Which of 12 crystals that contain sulfur has a density of 3.71 g/cm³, within 0.20 g/cm³? We calculate the density one candidate at a time with TPSS in VASP 6.6.1.

For each candidate, the mean atomic mass is already known:

```
candidate      structure  mean atomic mass (u)
Sr2Li2SeSF2         P4mm                    42
In2S3                 Cc                    65
Hg2SeS              R-3m                   128
CdHgSeS             P3m1                   106
KYS2                R-3m                    48
ZnS          zinc blende                    49
MgZnS2             P-4m2                    38
Cd2TeS               R3m                    96
W2MoS9              Cmmm                    63
Ba2AlOsS6          Fm-3m                    68
Hg2SeS              P3m1                   128
Sn2SeS            P4/mmm                    87
```

Earlier results for crystals that contain sulfur show that those with a higher mean atomic mass mostly have a higher density. We use this to guide the choice.

The search begins with Hg2SeS (P3m1) and obtains 7.35 g/cm³. Since the value is too high, we choose In2S3, with a lower mean atomic mass of 65 u, and obtain 3.92 g/cm³. Fitting a straight line to the last two results places the target at a mean atomic mass of about 61 u. W2MoS9, at 63 u, is the closest of those left, and its result is 3.72 g/cm³. That matches the target 3.71 g/cm³ within the tolerance, and the search stops at this crystal after three runs.